I look for an electron affinity of 4.81 eV, within 0.07 eV, among 13 films with (11-20) faces. The calculations are done with optB88-vdW in CP2K 2026.2, one crystal at a time. The geometries used here come from an earlier relaxation with PBE, which is a different method.

I start from the band gap of the candidates, which is known from earlier calculations:

| candidate | crystal structure | film | band gap (eV) |
|---|---|---|---|
| AlGaB2N4(11-20) | P3m1 | 7.2 Å | 2.07 |
| HfAlN2F(11-20) | P-6m2 | 10.0 Å | 0.44 |
| Cd2TeSe(11-20) | P3m1 | 9.1 Å | 1.44 |
| Sc3InN4(11-20) | R-3m | 6.5 Å | 1.01 |
| Ge2SnTeSe2(11-20) | P3m1 | 6.2 Å | 0.69 |
| SiGe3(11-20) | P3m1 | 4.0 Å, H-capped | 2.64 |
| Pb2SeS(11-20) | R-3m | 8.6 Å | 1.27 |
| TiSiC2(11-20) | P6_3mc | 8.0 Å | 0.92 |
| Al3As2P(11-20) | P3m1 | 4.0 Å | 2.17 |
| Al3Ga2SbAs4(11-20) | R3m | 6.2 Å | 0.31 |
| AlGaIn2N4(11-20) | P3m1 | 8.4 Å | 0.73 |
| B2PN(11-20) | R3m | 7.3 Å | 0.41 |
| NaYS2(11-20) | R-3m | 4.0 Å | 3.02 |

Earlier results for films with (11-20) faces show that those with a larger band gap mostly have a smaller electron affinity. I use this to guide my choice.

I start with HfAlN2F(11-20), whose electron affinity comes out at 4.11 eV.

The value falls short, so I look for a smaller band gap and pick Al3Ga2SbAs4(11-20), at 0.31 eV. Its result is 4.93 eV.

That is too high, so I turn to a crystal with a larger band gap: B2PN(11-20), at 0.41 eV. It gives 4.84 eV.

This is close enough to the target of 4.81 eV, so I stop here with this crystal after three runs.